## Finding the strain along [1-100] under uniaxial stress at which Si4GeSn (P3m1) reaches a given transverse strain

The question is at which strain along [1-100] under uniaxial stress the transverse strain of Si4GeSn (P3m1) reaches -0.21 %, within 0.03 %. I answered it with PBE calculations in VASP. Settings other than -1.5, -0.75, +0.75 and +1.5 % cannot be run.

Starting at -0.75 % gives 0.15 %. The value so far is too high. Since a crystal that is stretched in one direction usually shrinks across it, the next run was +1.5 %, which gave -0.29 %. Drawing a straight line through the last two results puts the target near +1.09 %. I ran the nearest setting, +0.75 %, and got -0.15 %. No setting reaches the target of -0.21 % within the tolerance. The target lies between the results for +0.75 % and +1.5 %, which are neighbouring settings, but neither result is close enough. The closest is +0.75 %, at -0.15 %. A straight line between the two results reaches -0.21 % at about +1.07 %.